**The mean nearest-neighbour distance of PdO2 (rutile) as a function of pressure**

This search seeks the pressure for which PdO2 (rutile) has a mean nearest-neighbour distance of 1.962 Å, with a tolerance of 0.002 Å. Each run is a PBE calculation performed in VASP. Calculations are available only at the following settings: 0, 2, 4 and 8 GPa.

The initial setting is 0 GPa. This gives 1.993 Å. The result up to this point is too high. Given that pressure usually brings the atoms closer together, the setting 2 GPa is examined next. It gives 1.984 Å.

A straight line through the last two results reaches the target at about 6.9 GPa. The nearest available setting, 8 GPa, gives 1.962 Å. The target of 1.962 Å is thereby met within the tolerance, and the search stops here.